Goal: a transverse speed of sound of 3.54 km/s, within 0.09 km/s. Candidates: 11 crystals that contain oxygen. Method: SevenNet-0 in SevenNet, one candidate per run. We already know the volume per atom of every candidate from earlier calculations. Here they are.

| candidate | structure | volume per atom (Å³) |
|---|---|---|
| Li2Pd4BiAsO8 | P4mm | 13.3 |
| SnSiO4 | I4_1/amd | 11.1 |
| SrRu2PbO6 | Imm2 | 12.6 |
| Ba2CoCuO6 | P-3m1 | 14.0 |
| Mg4ZnO5 | R-3m | 9.8 |
| AlGa2P3O12 | C2 | 13.7 |
| BaZrO2 | R3m | 21.0 |
| LiTaO2 | P6_3/mmc | 9.8 |
| ScTaO4 | Cmmm | 12.2 |
| YGa3O6 | R3 | 11.1 |
| Zn2Al3InO8 | Cm | 10.8 |

Earlier results for crystals that contain oxygen show that a larger volume per atom mostly goes with a lower transverse speed of sound. This guides the choice.

1. We calculate AlGa2P3O12 first. It gives 3.05 km/s.
2. Since the result is too low, we choose a crystal with a smaller volume per atom. This is ScTaO4, at 12.2 Å³. Its result is 3.52 km/s.

So the search ends with this crystal, close enough to 3.54 km/s.